The task is to find the share of Zn replaced by Cd at which ZnTe (zinc blende) has a band gap of 1.21 eV, within 0.03 eV. Each trial is a PBEsol calculation in VASP 6.6.1. We are restricted to the settings 0, 25, 50, 75 and 100 %, since runs are possible at these and at no others.

At 25 % the calculation gives 1.01 eV.
Since the result is too low and its trend is not yet known, a second calculation is carried out at 0 %, giving 1.23 eV.
This is within the tolerance, so the search stops here.
To hit 1.21 eV exactly, interpolation between the runs points to a setting of about 2.3 %.